# Which of the crystals that contain gallium has the minimum direct gap I was after

The question is which of 16 crystals that contain gallium has a minimum direct gap of 2.04 eV, within 0.10 eV. I calculated the minimum direct gap one candidate at a time with G0W0@PBE in ABINIT. All geometries had been relaxed with r2SCAN before I ran these calculations. Here are the candidates with their known mean atomic mass:

```
candidate    structure  mean atomic mass (u)
AlGa2Sb3          P3m1                  88.6
Ga3AsP2           P3m1                  57.7
AlGa2As3          P3m1                  65.2
GaBP2            P-4m2                  35.6
GaAlP2           P-4m2                  39.7
Ga2InAsP2         P3m1                  65.2
GaInN2            P3m1                  53.1
AlGaBN3           P3m1                  24.9
Ga2CuAgO4        P-6m2                  46.9
Al2GaP3           P3m1                  36.1
AlGa2As2P         P3m1                  57.9
GaP           wurtzite                  50.3
GaAs          wurtzite                  72.3
GaCuSeS           Pmm2                  61.1
GaN          rock salt                  41.9
GaP        zinc blende                  50.3
```

I chose the next candidate using a trend from earlier results: for crystals that contain gallium, a higher mean atomic mass mostly means a smaller minimum direct gap.

For GaCuSeS, my first candidate, the minimum direct gap is 0.44 eV.

The value is too low, so GaAlP2 is tried next for its lower mean atomic mass of 39.7 u. It gives 2.37 eV.

Fitting a straight line to the last two results, the target should be at a mean atomic mass of roughly 43.4 u. The closest remaining candidate is GaN (41.9 u), which gives 3.56 eV.

That result for GaN goes against the trend, so the mean atomic mass alone doesn't decide it. I continued from this point. With the value too high, the next candidate is AlGa2As2P, with a higher mean atomic mass (57.9 u). It yields 1.60 eV.

The straight line through the last two points hits the target around a mean atomic mass of 54.3 u. GaInN2 is closest among the rest, with 53.1 u, and gives 0.69 eV.

That result for GaInN2 goes against the trend, so the mean atomic mass alone doesn't decide it. I continued from this point. To bring the value up, Ga2CuAgO4 is chosen for its lower mean atomic mass (46.9 u). Result: 1.98 eV.

That matches 2.04 eV, so this is the crystal I was after, found in six runs.